# A crystal with the wanted transverse speed of sound among crystals of space group C2/m

Here is how I searched 17 crystals of space group C2/m for a transverse speed of sound of 3.7 km/s, within 0.1 km/s. The runs used SevenNet-0 in SevenNet, one candidate at a time. For guidance I used the mean atomic mass, which is known for all of them:

\begin{tabular}{lr}
\hline
candidate & mean atomic mass (u) \\
\hline
LaGa2Ag3O6 & 58.2 \\
Zr2Nb3N5 & 53.1 \\
TaVSi4 & 57.4 \\
Sn6Te5Se & 119.1 \\
Ba2SrCaAg4Bi4 & 139.1 \\
HfWO5 & 63.2 \\
Zr3Hf2O10 & 52.7 \\
TaCd2N3 & 74.6 \\
LaScCu2O4 & 46.9 \\
Cs2AgAuO2 & 100.4 \\
Al5Ni4Cu & 43.3 \\
Hf2TaWC4 & 96.2 \\
Fe3Ni4 & 57.5 \\
GeO2 & 34.9 \\
TaW6 & 183.4 \\
AlGa2Cu3O6 & 37.8 \\
NiBi2 & 158.9 \\
\hline
\end{tabular}

For crystals of space group C2/m, earlier results show a clear trend. A higher mean atomic mass usually means a lower transverse speed of sound. So I picked candidates with that in mind.

The first run was for TaW6. It gave a transverse speed of sound of 1.4 km/s. That is too low, so I picked a crystal with a lower mean atomic mass: TaCd2N3, at 74.6 u. It gave 1.6 km/s. The result was below the target. So I went to a lower mean atomic mass and chose GeO2 (34.9 u). That gave 3.7 km/s. That matches 3.7 km/s within the tolerance. This is the one. It took three runs.